At which strain along [111] under uniaxial stress does Mg3ZnO4 (Pm-3m) reach a static permittivity of 12.43, within 0.06? We answer that by running PBEsol calculations in VASP. Keep in mind that the choices are -1.2, 0, +1.2 and +2.4 %. We can't do a run at any other setting.

Starting at +2.4 %, we get 13.56. Here the first run already used the outermost setting and landed too high. With only one side left to try, we take 0 %, and the result is 12.73. The linear estimate from the last two runs puts the target at about -0.9 %. At -1.2 %, the nearest option, we get 12.42. This result meets the target within the tolerance, and with three runs made, we're finished.